At which biaxial strain in the (0001) plane does the density of states near the Fermi level of CaMn2Sb2 (P-3m1) come to 1.361 states/eV per atom, within 0.005 states/eV per atom? We answer this with calculations using LDA in CP2K. The crystal structures stem from an earlier relaxation with PBEsol. The setup permits runs at 0, +1, +2 and +3 %. No intermediate or further settings enter the calculation.

Starting at 0 %, we find 1.264 states/eV per atom. The value from the first run is too low. That run used an extreme setting, so the search moves to the one side left open and tries +2 %. The result is 1.333 states/eV per atom. A linear estimate from the last two runs places the target near +2.8 %. We run at +3 %, the closest setting available, and obtain 1.358 states/eV per atom. The value falls within the tolerance. We stop the search.